Li2TaNbO6 (R3): mean nearest-neighbour distance against pressure

At which pressure does the mean nearest-neighbour distance of Li2TaNbO6 (R3) reach 1.928 Å, within 0.001 Å? Calculations with PBEsol in the unnamed plane-wave code answer this. Runs are possible only at 0, 2, 4, 6 and 8 GPa.

A run at 4 GPa comes first. It gives 1.916 Å. The current value is too low. The next setting follows from physics, because pressure usually brings the atoms closer together. We choose 2 GPa. It yields 1.922 Å. A straight line through the last two runs reaches the target at about 0.0 GPa. The nearest available setting is 0 GPa. It gives 1.928 Å. The result lies within the tolerance. No further runs are needed.

Here are the runs described above, listed in the order made.

| pressure (GPa) | mean nearest-neighbour distance (Å) |
|---|---|
| 4 | 1.916 |
| 2 | 1.922 |
| 0 | 1.928 |